### Picking one of the crystals of space group Amm2 by its density

Our question: which of 9 crystals of space group Amm2 has a density of 4.32 g/cm³, within 0.10 g/cm³? We calculate the density for one candidate at a time, with r2SCAN+D3(BJ) in the unnamed code.

The mean atomic mass needs no new calculation. Here are the known values for all candidates.

```
candidate    mean atomic mass (u)
MoSnO5                         42
Sr4Bi2PN                      102
Sr4In2PN                       78
B2PN                           17
B2SbN                          39
Al2PN                          25
Al3PN2                         23
Ga2PN                          46
BaSrZn2S2O2                    56
```

For crystals of space group Amm2, past results show a trend. When the mean atomic mass is higher, the density is mostly higher as well. We let this guide the search. We start with BaSrZn2S2O2. The result is 5.14 g/cm³. Above the target, so the next candidate should have a lower mean atomic mass. B2SbN, at 39 u, gives 3.85 g/cm³. Fit a straight line to the last two points. The target falls at a mean atomic mass of roughly 45 u. We pick Ga2PN (46 u), the nearest one left. We get 4.25 g/cm³. So this is the crystal that matches the target of 4.32 g/cm³. The search ends.